### Dependence of the density of C (R-3m) on biaxial strain in the (0001) plane

Calculations with LDA in CP2K 2026.2 are used to identify the biaxial strain in the (0001) plane that brings the density of C (R-3m) to 2.22 g/cm³, within 0.01 g/cm³. Only the settings -2.4, -1.2, 0, +1.2 and +2.4 % are accessible to calculation.

A first calculation is carried out at -2.4 % and returns 2.41 g/cm³. It is known that stretching a crystal usually lowers its density. As the value at this stage is too high, the search proceeds to -1.2 %, which gives 2.34 g/cm³.

The last two runs, joined by a straight line, indicate the target at roughly +0.9 %. The closest setting that can be used is +1.2 %, where the result is 2.22 g/cm³. The target is thereby reached within the tolerance, and the search closes after three runs.